Finding the biaxial strain in its plane that gives NbReS4 (single layer) a chosen minimum direct gap

The question here is which biaxial strain in its plane brings the minimum direct gap of NbReS4 (single layer) to 1.513 eV, with a tolerance of 0.009 eV. The runs were done with r2SCAN in GPAW 26.7.0. All calculations start from structures relaxed with PBE. Runs are possible only at the following settings: 0, +0.8, +1.6 and +2.4 %.

Our first run is at +2.4 %. It yields 1.449 eV. Starting from an extreme setting gave a value that is too low. That leaves settings on one side only, and the next run, with +0.8 %, gives 1.573 eV. From the last two runs, a linear estimate places the target at about +1.57 %. At +1.6 %, the nearest available setting, we obtain 1.512 eV. This result is close enough to 1.513 eV, so we stop here.